The surface energy is to be 2.1 J/m², within 0.1 J/m², for one of 10 films with (001) faces. Candidates are calculated singly with vdW-DF-cx, using SIESTA.

We begin with the mean nearest-neighbour distance of each candidate, known from earlier calculations.

| candidate | crystal structure | film | mean nearest-neighbour distance (Å) |
|---|---|---|---|
| SnO2(001) | rutile | 8.0 Å | 2.0444 |
| CdSb(001) | Pbca | 12.7 Å | 2.8106 |
| ZnO(001) | rock salt | 10.7 Å | 2.1262 |
| NaCl(001) | rock salt | 8.4 Å | 2.8150 |
| Ba2SnO4(001) | I4/mmm | 6.6 Å | 2.3045 |
| MgO(001) | rock salt | 8.4 Å | 2.1231 |
| Al4Ni3(001) | C2/m | 4.5 Å | 2.4100 |
| LuBi(001) | rock salt | 15.3 Å | 3.0344 |
| AlAu2(001) | I4/mmm | 8.8 Å | 2.7467 |
| Pd(001) | fcc | 11.7 Å | 2.7351 |

Earlier results for films with (001) faces show that those with a larger mean nearest-neighbour distance mostly have a lower surface energy. This guides the choice.

First, LuBi(001): 0.7 J/m². Too low, so Ba2SnO4(001) is tried next, with its smaller mean nearest-neighbour distance of 2.3045 Å. Result: 0.7 J/m². Too low. We therefore take SnO2(001), whose mean nearest-neighbour distance is smaller (2.0444 Å), and obtain 2.1 J/m². The result agrees with the target of 2.1 J/m² within the tolerance, so this is the crystal sought.